The search covers 13 crystals of the WC type, and ends when a candidate with a density of 7.095 g/cm³, within 0.300 g/cm³, is found. Each MS2 calculation is done in VASP 6.6.1. For each candidate, the mean atomic mass is known in advance:

| candidate | mean atomic mass (u) |
|---|---|
| HfN | 96.2 |
| HfV | 114.7 |
| TiCo | 53.4 |
| MoN | 55.0 |
| LuHf | 176.7 |
| ZrHf | 134.9 |
| MgHf | 101.4 |
| InP | 72.9 |
| CrN | 33.0 |
| NbCo | 75.9 |
| MoC | 54.0 |
| TaN | 97.5 |
| AuPt | 196.0 |

The choice is guided by earlier results for crystals of the WC type: in these, the density is mostly higher where the mean atomic mass is higher.

The search starts with HfN, which gives 13.686 g/cm³. This is too high, so a crystal with a lower mean atomic mass is tried next: CrN, whose mean atomic mass is 33.0 u. It gives 6.932 g/cm³. This crystal is therefore the one that was looked for, and no further candidates need checking.